# Candidate search by effective hole mass across crystals that contain magnesium

Question: which of 9 crystals that contain magnesium has an effective hole mass of 0.300 mₑ, within 0.040 mₑ? The effective hole mass is calculated for one candidate at a time with r2SCAN in VASP. The crystal structures had been relaxed with PBEsol before these calculations.

For each candidate, the minimum direct gap is already known from earlier calculations:

| candidate | minimum direct gap (eV) |
|---|---|
| Mg3ScGaO6 (R3m) | 3.30 |
| Mg2ZnCdTe4 (Cm) | 2.00 |
| Mg2SiGeO6 (Cc) | 4.21 |
| MgInSe2I (P2/m) | 1.28 |
| NaLaMg4P4 (P2/m) | 1.30 |
| NaLaMg4As4 (P2/m) | 1.22 |
| Mg2ZnCdS4 (P3m1) | 2.54 |
| NaLaMg4Sb4 (P2/m) | 0.82 |
| NaLaMg4Bi4 (P2/m) | 0.76 |

For crystals that contain magnesium, earlier results link a larger minimum direct gap to a larger effective hole mass in most cases. The choice of candidates follows that trend.

Run 1: Mg2ZnCdS4, with 0.639 mₑ.

With the result too high, the search moves to Mg2ZnCdTe4, whose minimum direct gap is 2.00 eV, a smaller value. It yields 0.441 mₑ.

The next choice follows a straight line through the last two results, which reaches the target at a minimum direct gap near 1.62 eV. Nearest remaining is NaLaMg4P4 (1.30 eV), with 0.399 mₑ.

Too high. Moving to a smaller minimum direct gap, the next candidate is NaLaMg4As4 (1.22 eV), which gives 0.321 mₑ.

Since this crystal fits, the search stops after four runs.